# Finding the pressure that gives Hf2TaVSi4 (Pmmm) a specified mean nearest-neighbour distance

For Hf2TaVSi4 (Pmmm), the pressure is sought at which the mean nearest-neighbour distance equals 2.571 Å within a tolerance of 0.002 Å. The calculations are done with PBEsol in VASP 6.6.1. Calculations can be carried out only at the following settings: 0, 3, 6 and 12 GPa.

The search begins at 0 GPa, where the result is 2.583 Å. With the value too high, the choice of the next setting follows from physics: pressure usually brings the atoms closer together. The run at 3 GPa gives 2.571 Å. The result agrees with the target of 2.571 Å within the tolerance, so the search is complete after two runs.